Suppose we need the band gap of MgZn7Te8 (Pm) to be 1.24 eV, to within 0.01 eV. At which strain along [100] under uniaxial stress does that happen? Calculations with PBEsol in GPAW can tell us. Keep in mind that runs can only be done at the following settings: 0, +0.8, +1.6 and +2.4 %.

To begin, a run at +1.6 % yields 1.21 eV. The value is too low. To learn which way to move, we need a second point, so we run at +2.4 % and get 1.18 eV.

Next, we draw a straight line through the last two points. It meets the target near +0.80 %, so we run at +0.8 %, the closest setting, and get 1.25 eV. That is within the tolerance of the target, so the search is finished.